This section determines the strain along [111] under uniaxial stress for which KH (rock salt) attains a mean nearest-neighbour distance of 2.8350 Å, to within 0.0010 Å, using r2SCAN calculations in VASP. It should be kept in mind that the runs are restricted to the settings -2, -1, 0, +1 and +2 %.

The first calculation, at -1 %, gives 2.8250 Å.

Stretching a crystal usually moves its atoms apart, as is known from physics. With the current value too low, this fixes the side on which the next setting lies, and +1 % was therefore run. Its result was 2.8356 Å. This result lies close enough to the target, so no further runs are needed.